At which pressure does the Poisson's ratio of AgBr (rock salt) reach 0.418, within 0.002? I answered this with PBEsol calculations in Quantum ESPRESSO. Runs are possible at 2, 4, 6 and 8 GPa and at no other settings.

The first run, at 4 GPa, gives 0.424. Since the result is too high and I could not yet tell which way to move, I tried 2 GPa: 0.415. Result of the search: no setting fits. 0.418 falls between the results for the neighbouring settings 2 GPa and 4 GPa, outside the tolerance of both. Closest is 2 GPa (0.415). A straight line through the two results crosses the target at about 2.7 GPa.